Selecting a crystal from crystals of space group P3m1 by its bulk modulus

Which of 12 crystals of space group P3m1 has a bulk modulus of 97.92 GPa, within 5.00 GPa? The bulk modulus is calculated for one candidate at a time with PBEsol in VASP 6.6.1.

Previous calculations have determined the mean nearest-neighbour distance of each candidate. These values are collected in the table below.

| candidate | mean nearest-neighbour distance (Å) |
|---|---|
| AlGa2AsN2 | 2.02 |
| AlSiCN | 1.85 |
| AlGa2Sb3 | 2.65 |
| ZnBeCdSe3 | 2.36 |
| Cd4TeSeS2 | 2.58 |
| BeCd3Se2S2 | 2.41 |
| ScAlO3 | 1.88 |
| NaLi5P2 | 2.51 |
| Zn2TeSe | 2.49 |
| ScAl2InN4 | 1.97 |
| Ga2InAsP2 | 2.41 |
| BaAlGeH | 2.15 |

Previous results for crystals of space group P3m1 point to a common trend, in which candidates with a larger mean nearest-neighbour distance mostly have a lower bulk modulus. This trend is used to pick the next candidate.

1. For the first candidate, AlGa2Sb3, the calculation gives 52.53 GPa.
2. Since the value is too low, a candidate with a smaller mean nearest-neighbour distance is chosen next. This is BeCd3Se2S2, whose mean nearest-neighbour distance is 2.41 Å, and its result is 59.81 GPa.
3. The result is below the target. The search therefore moves to a crystal with a smaller mean nearest-neighbour distance, BaAlGeH (2.15 Å), which gives 50.82 GPa.
4. The value for BaAlGeH went in the wrong direction, despite what the mean nearest-neighbour distance suggested. The mean nearest-neighbour distance alone does not fix the result, so the search carries on. Because the value is too low, the search turns to ScAlO3, which has a smaller mean nearest-neighbour distance (1.88 Å). The calculation gives 97.25 GPa.

The search is complete after four runs, because this crystal matches the target within the tolerance.